The task: find which of 10 iridium-doped crystals that contain platinum reaches a change in volume per atom of -0.239 %, within 0.020 %, calculating one candidate at a time with PET-OMat-S in UPET 0.3.1. The table lists the distance to the site's neighbours of each candidate from earlier calculations.

<table>
<tr><th>candidate</th><th>crystal structure</th><th>defect</th><th>mean distance to neighbours (Å)</th></tr>
<tr><td>GaHg2PtPb2</td><td>R-3m</td><td>Ir-doped, cell of 24 atoms</td><td>2.883</td></tr>
<tr><td>KPt2Se3</td><td>R-3m</td><td>Ir-doped, cell of 24 atoms</td><td>2.531</td></tr>
<tr><td>TiPtGe</td><td>half-Heusler</td><td>Ir-doped, cell of 24 atoms</td><td>2.561</td></tr>
<tr><td>Ti2Pt2SiGe</td><td>P-4m2</td><td>Ir-doped, cell of 24 atoms</td><td>2.541</td></tr>
<tr><td>Cs2PtC2</td><td>P-3m1</td><td>Ir-doped, cell of 30 atoms</td><td>1.975</td></tr>
<tr><td>NiPt</td><td>R-3m</td><td>Ir-doped, cell of 32 atoms</td><td>2.646</td></tr>
<tr><td>Ag3Pt</td><td>Cu3Au type</td><td>Ir-doped, cell of 32 atoms</td><td>2.876</td></tr>
<tr><td>PdPtSiGe</td><td>Pm</td><td>Ir-doped, cell of 32 atoms</td><td>2.712</td></tr>
<tr><td>FeNi4Pd2Pt</td><td>P4mm</td><td>Ir-doped, cell of 32 atoms</td><td>2.635</td></tr>
<tr><td>Pt2Si</td><td>I4/mmm</td><td>Ir-doped, cell of 24 atoms</td><td>2.698</td></tr>
</table>

The choice is guided by earlier results for iridium-doped crystals that contain platinum: where the distance to the site's neighbours is larger, values of change in volume per atom are mostly lower. The search starts with Ir-doped Cs2PtC2: 0.071 %. This is more than the target, which points toward a larger distance to the site's neighbours. Ir-doped KPt2Se3, with 2.531 Å, gives -0.010 %. This is above the target. A candidate with a larger distance to the site's neighbours should help, and Ir-doped PdPtSiGe has one, at 2.712 Å. Its result is -0.505 %. Through the last two results, a straight line meets the target near a distance to the site's neighbours of 2.615 Å. Ir-doped FeNi4Pd2Pt, with 2.635 Å, is closest of those left and gives -0.252 %. That meets the target of -0.239 %, and the search stops after four runs.